Which of these 15 films that contain phosphorus has an electron affinity of 4.31 eV, within 0.10 eV? We calculate the electron affinity one candidate at a time, using PBEsol in VASP. Earlier calculations give the band gap of each candidate:

| candidate | crystal structure | film | band gap (eV) |
|---|---|---|---|
| In6Sb2AsP3(010) | Cm | 13.0 Å | 0.6 |
| AlGa4P5(11-20) | R3m | 5.8 Å | 0.3 |
| In5SbAs2P2(100) | I-4m2 | 8.6 Å | 0.7 |
| Zn2PI(11-20) | P3m1 | 6.1 Å | 2.1 |
| Al2SbP(11-20) | P3m1 | 6.1 Å | 0.5 |
| GaTlAsP(11-20) | P3m1 | 8.2 Å | 1.0 |
| Ga2In3AsP4(010) | Imm2 | 8.1 Å | 0.9 |
| KZnP(11-20) | P6_3/mmc | 8.1 Å | 1.4 |
| Al2GaP2N(100) | Imm2 | 7.2 Å | 0.6 |
| Ca4P2O(100) | I4/mmm | 4.5 Å | 1.1 |
| Ga4InP5(010) | Cm | 5.8 Å | 0.4 |
| BaSrPI(11-20) | R3m | 9.2 Å | 1.3 |
| In20As3P15N2(11-20) | – | 10 Å, N at the surface | 0.8 |
| Li3AgPCl(11-20) | R3m | 10.6 Å | 1.5 |
| TaPO5(100) | P4/nmm | 9.7 Å | 2.5 |

Earlier results on films that contain phosphorus are used here. In that group, the electron affinity is mostly smaller where the band gap is larger.

First candidate: Al2GaP2N(100). Its electron affinity is 4.58 eV. Too high. Next is a crystal with a larger band gap: In20As3P15N2(11-20), at 0.8 eV. It gives 4.31 eV. This is the crystal in question, and the search is done.